In this exercise we search among 11 crystals that contain hafnium for one whose band gap is 2.33 eV within 0.20 eV. Each candidate is calculated in turn with rSCAN in VASP. Before these calculations, the structures were relaxed with r2SCAN, a different method. The table below gives the mean atomic mass of each candidate, which is known in advance.

| candidate | mean atomic mass (u) |
|---|---|
| Zr2Hf4CS5 (Cm) | 89.06 |
| HfSi3O8 (P-4m2) | 32.56 |
| Zr2Hf4CN5 (Cm) | 81.54 |
| HfTaW2Si4 (Pm) | 104.93 |
| Hf2VC3 (P-3m1) | 73.99 |
| BaZrHfPbO6 (Pmmm) | 71.02 |
| HfNb3O8 (Immm) | 48.77 |
| HfTi2Pb3O9 (Cmmm) | 69.32 |
| SrCaHf2O6 (Fm-3m) | 58.07 |
| ZrHfSiGeO8 (P2) | 41.54 |
| Hf3Si3N8 (C2) | 52.27 |

For crystals that contain hafnium, earlier results indicate that mean atomic mass and band gap mostly run against each other. A higher mean atomic mass tends to mean a smaller value of band gap, and we let this steer the search.

The first candidate is SrCaHf2O6, and its band gap comes out as 4.27 eV. The value lies above the target, so the next candidate should have a higher mean atomic mass. We take Hf2VC3, with 73.99 u, and obtain 0.00 eV. From a linear estimate through the last two results, the target should lie at a mean atomic mass near 65.30 u. Of the candidates still open, HfTi2Pb3O9 at 69.32 u is nearest. It gives 2.44 eV. With this result the search ends, since the crystal matches the target of 2.33 eV.